The question was at which strain along [110] under uniaxial stress the volume per atom of MnCuSb (I-4m2) reaches 18.855 Å³, within 0.008 Å³. I answered it with PBE calculations in VASP 6.6.1. The setup allows runs at -2, -1, 0, +1 and +2 %, but not at any other setting.

At 0 %, the first result was 18.837 Å³.

With the current value too low, and given that stretching a crystal usually gives it more volume, the sensible next step was +1 %. It produced 18.877 Å³.

Neither of the adjacent settings 0 % and +1 % gets within the tolerance, although 18.855 Å³ lies between what they give. The best of them is 0 %, with 18.837 Å³. By linear interpolation the target would be reached at about +0.5 %, which is not one of the available settings.